Which of 10 crystals of the Cu3Au type that contain palladium has a density of states near the Fermi level of 1.66 states/eV per atom, within 0.06 states/eV per atom? To answer this, candidates are calculated one after another using PBE in VASP 6.6.1. Earlier calculations give the following values of mean nearest-neighbour distance for the candidates.

```
candidate	mean nearest-neighbour distance (Å)
Cd3Pd	3.01
Pd3Rh	2.77
FePd3	2.75
VPd3	2.76
GaPd3	2.77
AlPd3	2.76
CoPd3	2.73
LaPd3	2.99
NiPd3	2.73
Ni3Pd	2.58
```

Among crystals of the Cu3Au type that contain palladium, a larger mean nearest-neighbour distance has mostly gone with a lower density of states near the Fermi level in earlier results. This trend is used to choose which candidate to try. The first candidate is VPd3, whose density of states near the Fermi level comes out at 1.22 states/eV per atom. With the value below the target, a candidate with a smaller mean nearest-neighbour distance is needed, and CoPd3 (2.73 Å) gives 1.62 states/eV per atom. With this the search is complete after two runs: this is the crystal required.